Finding a desired elastic constant C33 among crystals that contain gallium

Target: an elastic constant C33 of 220 GPa, within 10 GPa. Candidates: 12 crystals that contain gallium. Method: PET-MAD-S 1.6 in UPET, one candidate per run. For each candidate, the volume per atom is known from earlier calculations. The values are as follows.

```
candidate       structure  volume per atom (Å³)
CaScGaN2              R3m                14.052
AlGa2N3             P-3m1                 8.974
Ga2Pd              I4/mcm                16.143
AlGaPN                R3m                15.463
Al2GaSb2As          I-4m2                27.007
GaIn2Sb3            I-4m2                32.932
Al2Ga4In6As9N3       P3m1                22.288
Al2GaIn2N5            R3m                12.623
Ga2SbAsN2            P3m1                17.310
Al2GaIn2As5           R3m                25.057
GaInN2              P-4m2                13.362
Al2GaIn2P5            R3m                22.486
```

Earlier results for crystals that contain gallium show that a larger volume per atom mostly goes with a lower elastic constant C33. This guides the choice.

A first calculation, for Al2GaSb2As, gives 84 GPa.

Since the value is too low, we try Al2Ga4In6As9N3. Its volume per atom of 22.288 Å³ is smaller. The result is 149 GPa.

A straight line gives about 17.133 Å³ for the volume per atom. Among the remaining crystals, Ga2SbAsN2 (17.310 Å³) is nearest. The result is 138 GPa.

The result for Ga2SbAsN2 moved away from the target, against the rule of thumb. So volume per atom is not all that counts. The search goes on. Since the value is too low, we try CaScGaN2. Its volume per atom of 14.052 Å³ is smaller. The result is 224 GPa.

It meets the target within the tolerance. The search ends after four runs.